For TlBr (CsCl type), the isotropic strain giving a volume per atom of 25.7 Å³ within 0.2 Å³ is located with LDA calculations in the unnamed plane-wave code. Calculations can be carried out only at -3, -1.5, 0, +0.5 and +1.5 %.

Starting at 0 %, the result is 28.3 Å³. It is known that a stretched lattice has more volume per atom. With the current value too high, -3 % was therefore chosen next, and 25.8 Å³ was obtained. With this, 25.7 Å³ is matched within the tolerance after two runs, and the search is closed.